For SrF2 (fluorite), the pressure is sought at which the mean nearest-neighbour distance equals 2.443 Å to within 0.007 Å. The calculations employ PET-OMAD-S and were run in UPET. Runs are possible at 0, 5, 10, 15 and 20 GPa and at no other settings.

The initial run was made at 0 GPa and produced 2.493 Å. The value obtained so far is too high. Since pressure usually brings the atoms closer together, the next run was made at 10 GPa, which gives 2.405 Å. On a straight-line estimate through the last two results, the target lies at about 5.7 GPa. The next run was therefore made at 5 GPa, the nearest possible setting, and gave 2.443 Å. At 5 GPa, the result of 2.443 Å lies within the tolerance, and the search was concluded after three runs.

For reference, all runs reported so far are summarised in the table below, in order of execution.

\begin{tabular}{lr}
\hline
pressure (GPa) & mean nearest-neighbour distance (Å) \\
\hline
0 & 2.493 \\
10 & 2.405 \\
5 & 2.443 \\
\hline
\end{tabular}